We search for the biaxial strain in the (100) plane that brings the volume per atom of Si3Ge (Fmm2) to 23.003 Å³ ± 0.070 Å³. All runs use PBE in GPAW. Calculations can be done at -2, -1, 0, +1 and +2 % only.

A first calculation at +1 % yields 22.849 Å³.

So far the value is too low. We know that stretching a crystal usually gives it more volume. The search therefore moves to +2 % and obtains 23.215 Å³. Between +1 % and +2 % there is no further setting to try. Their results enclose 23.003 Å³, yet neither is within the tolerance. The closer one is +1 %, at 22.849 Å³. A linear estimate places the target near +1.4 %.